## The strain along [1-100] under uniaxial stress required for a chosen band gap in Ga4Se3S (P3m1)

In this exercise, the strain along [1-100] under uniaxial stress is varied until the band gap of Ga4Se3S (P3m1) equals 0.97 eV within 0.01 eV. The values are calculated with PBE+D3(BJ) using VASP. Runs may be carried out at -1, 0, +1 and +2 %, and at no other settings.

Starting at 0 %, we obtain 0.88 eV. The value falls short of the target, but one run does not tell us which way to proceed. We therefore try +1 %, which gives 0.79 eV. From a linear estimate based on the last two runs, the target should be reached at about -1.0 %. The run at -1 %, the nearest possible setting, gives 0.97 eV. This value is close enough to 0.97 eV, and the search is complete after three runs.